The volume per atom of WMoC2O2 (Cm) should reach 10.76 Å³ within 0.01 Å³. The strain along [010] under uniaxial stress is varied to find the point. Method: PBE+D3(BJ), program: GPAW. The available settings are -1, 0, +1 and +2 %. No others can be run.

The first run is at 0 %. It gives 10.85 Å³.

Current value: too high. Since stretching a crystal usually gives it more volume, the search moves toward -1 %. The run at -1 % gives 10.77 Å³.

This lies within the tolerance. The search ends.